We search 10 films with (311) faces for a work function of 4.4 eV within 0.1 eV, running PBEsol in Quantum ESPRESSO 7.5 for one candidate after another. The table lists the mean nearest-neighbour distance of each candidate, taken from earlier calculations.

```
candidate,crystal structure,film,mean nearest-neighbour distance (Å)
Cu(311),fcc,9.7 Å,2.4665
Sr9Pb2(311),–,"8 Å, Pb at the surface",3.4602
Fe2Pd7(311),–,"10 Å, Fe at the surface",2.5868
Co2Pd7(311),–,"10 Å, Co at the surface",2.5651
Cs2Sr9(311),–,"8 Å, Cs at the surface",4.1120
La(311),fcc,10.8 Å,3.5192
Cu3Pt(311),Cu3Au type,5.5 Å,2.5008
Sr(311),–,"8 Å, Sr at the surface",3.9603
Al7Ag2(311),–,"11 Å, Ag at the surface",2.7121
Ti2Al7(311),–,"11 Å, Ti at the surface",2.7088
```

The choice of candidate follows a trend seen in earlier results for films with (311) faces: a larger mean nearest-neighbour distance mostly comes with a smaller work function. The first candidate is Cu(311), with a work function of 4.6 eV. The result is above the target. We move to a larger mean nearest-neighbour distance and try Fe2Pd7(311) (2.5868 Å), which gives 4.3 eV. This crystal meets the target of 4.4 eV within tolerance, so the search stops.